### Adjusting the biaxial strain in the (0001) plane to set the band gap of Te (P3_121)

Let us ask at what biaxial strain in the (0001) plane the band gap of Te (P3_121) equals 0.653 eV, allowing a tolerance of 0.010 eV. The answer comes from calculations with G0W0@PBE, made in ABINIT. All crystal structures were first relaxed with a different method, namely PBE, and then used in these calculations. Only a discrete set of settings can be examined here, namely -1, 0, +1 and +2 %.

Starting at -1 %, we find 0.379 eV. The first run used a setting at one end of the available range, and its value came out too low. Only the settings on one side of it therefore remain, and the next is 0 %, which gives 0.466 eV. Drawing a straight line through the last two results, we expect the target at about +2.1 %. The closest setting we can use is +2 %. It gives 0.656 eV. The target of 0.653 eV is thus met within the tolerance, and the search ends.